The target was a mean nearest-neighbour distance of 1.8900 Å, within 0.0005 Å, for ZrTi3O8 (P2), to be reached by choosing the strain along [001] under uniaxial stress. The calculations were done with PBEsol in the unnamed code. The settings open to the runs were limited to -1.6, -0.8, 0, +0.8 and +1.6 %.

The search began at 0 %, which gave 1.8877 Å. The last value was too low. The next setting, +0.8 %, was taken from the side indicated by the fact that stretching a crystal usually moves its atoms apart, and the run gave 1.8900 Å. That value was close enough to 1.8900 Å, and the search stopped there, having taken two runs.